Suppose we need the lattice parameter c of TaWMo (P3m1) to be 2.7772 Å, to within 0.0060 Å. At which share of W replaced by Co does that happen? Calculations with PBE in VASP 6.6.1 can tell us. You cannot pick any value you like here. Runs are possible at 0, 33.3, 66.7 and 100 %, and at no other settings.

Starting at 0 %, the result is 2.7964 Å.
Because we started at an extreme setting and the result was too high, there is only one direction left to go. Next comes 66.7 %, which gives 2.7312 Å.
From the last two runs, a linear estimate puts the target at roughly 20 %. We take 33.3 %, the nearest available setting, and obtain 2.7794 Å.
That is within the tolerance of the target, so the search is finished.